**Si3Ge6Sn (Cm): steering its mean nearest-neighbour distance with the strain along [100] under uniaxial stress**

For Si3Ge6Sn (Cm), the goal is a mean nearest-neighbour distance of 2.4289 Å, with a tolerance of 0.0010 Å. The setting to vary is the strain along [100] under uniaxial stress, and each run is a MACE-MPA-0 calculation in MACE. The available runs cover -1.2, 0, +1.2 and +2.4 % and nothing in between.

Starting from 0 %, the calculation gives 2.4331 Å.

The value so far is too high. Since stretching a crystal usually moves its atoms apart, the next setting to try is -1.2 %, which gives 2.4264 Å.

Between -1.2 % and 0 %, neighbours among the available settings, the results bracket the target of 2.4289 Å without either landing inside the tolerance. -1.2 % comes closest, at 2.4264 Å. Linear interpolation places the target at about -0.8 %.